You wanted to know at which thickness of a film with (11-20) faces ZnCd3Se2S2 (R3m) has a minimum direct gap of 2.131 eV, to within 0.030 eV. I ran PBEsol in VASP 6.6.1 at several settings to find out. For the setting itself, the options are limited to 4.1, 6.2, 8.2 and 10.3 Å.

The run at 8.2 Å came first, with 1.629 eV. Too low, but with only one run I couldn't tell which way to move. A second run at 10.3 Å gave 1.482 eV. Since the last step went the wrong way, I switched to 4.1 Å on the other side and got 2.130 eV. That was close enough, so the search ended after three runs.